**Finding a crystal with a set maximum zone-centre phonon frequency without LO shift among crystals that contain arsenic**

Of 14 crystals that contain arsenic, we looked for one with a maximum zone-centre phonon frequency without LO shift of 171 cm⁻¹ to within 10 cm⁻¹, calculating the maximum zone-centre phonon frequency without LO shift with PBEsol in VASP for one candidate at a time. The table below lists the volume per atom of each candidate from earlier calculations.

| candidate | structure | volume per atom (Å³) |
|---|---|---|
| Au4AsF | P-43m | 23.5 |
| Tl3AsS3 | R3m | 25.7 |
| Al2Ga3SbAs3N3 | P31m | 16.9 |
| AlGaSbAs | I2_12_12_1 | 25.7 |
| AlGa2As3 | I-4m2 | 22.8 |
| SrHg2As2 | R-3m | 27.3 |
| Ga2SbAs2P | Cm | 23.8 |
| AlBBiAs | R3m | 21.8 |
| AlIn4AsP4 | R3m | 24.9 |
| Be2GeSnAs4 | I-4 | 20.8 |
| Ga3In3AsP5 | P3m1 | 23.1 |
| AlIn3As4 | I-42m | 26.7 |
| Al4AsP3 | P3m1 | 21.1 |
| Ni2AsBr | P-4m2 | 17.9 |

Among crystals that contain arsenic, earlier results had shown that the maximum zone-centre phonon frequency without LO shift was mostly lower where the volume per atom was larger. We used this to pick candidates. First, Ga2SbAs2P was calculated and gave 346 cm⁻¹. To bring the value down, we picked SrHg2As2, with a larger volume per atom of 27.3 Å³, and obtained 168 cm⁻¹. That matched the target of 171 cm⁻¹, so the search stopped after two runs.